The goal is a static permittivity of 8.72 for LiGaS2 (I-42d), with a tolerance of 0.05. We vary the share of S replaced by Se and calculate each case with PBEsol in the unnamed plane-wave code. The available settings are limited to 0, 25, 50, 75 and 100 %. Other settings cannot be computed.

A first calculation at 75 % gives 8.54. The result is too low, but one point alone does not show the direction. A second run at 25 % gives 8.07.

A linear estimate from the last two runs puts the target at about 94 %. The closest setting we can use is 100 %, and it gives 8.71. This is within the tolerance of the target, so the search ends after three runs.